This search looks for the share of Si replaced by Hf at which the mean nearest-neighbour distance of Si3GeO8 (C2/m) equals 1.82 Å, to within 0.01 Å. All runs are done with LDA in SIESTA. Runs can only be done at 0, 33.3, 66.7 and 100 %.

A first run at 66.7 % gives 1.85 Å. This is above the target, and one run cannot tell which way to move. A second run at 100 % gives 1.97 Å. The last step took the value further from the target. The next run is at 33.3 %, on the other side, and gives 1.80 Å. No available setting meets the target. The neighbouring settings 33.3 % and 66.7 % give results on either side of 1.82 Å, but both miss the tolerance. Closest is 33.3 %, at 1.80 Å. Linear interpolation puts the target at about 47 %.